Setting the biaxial strain in the (001) plane to hit a target band gap for BP (zinc blende)

The question was which biaxial strain in the (001) plane brings the band gap of BP (zinc blende) to 1.10 eV, give or take 0.02 eV. I answered it with PBE runs in VASP. The calculations can only be done at 0, +0.75, +1.5 and +2.25 %, so those are the values to pick from.

The first run, at 0 %, gave 1.24 eV. The value from the first run was too high, and that run already used an extreme setting. So the search can only go one way. +1.5 % comes next and gives 0.96 eV. A straight line through the two latest results hits the target near +0.75 %. The nearest setting is +0.75 %, and there the result was 1.10 eV. This lies within the tolerance of the target. The search took three runs.